# Tuning the density of Ge3C (P3m1) by biaxial strain in the (0001) plane

Runs with r2SCAN in VASP are used to pin down the biaxial strain in the (0001) plane at which the density of Ge3C (P3m1) equals 5.474 g/cm³, to within 0.010 g/cm³. For reference, the available settings are -1.6, -0.8, 0, +0.8 and +1.6 %, and no others.

A first calculation at 0 % comes out at 5.541 g/cm³. +1.6 % was chosen next because stretching a crystal usually lowers its density and the last value was too high. It comes out at 5.394 g/cm³. Drawing a straight line through the last two points puts the target near +0.73 %. We run the nearest available setting, +0.8 %, and get 5.467 g/cm³. Inside the tolerance, so no further runs are needed. Three runs in all.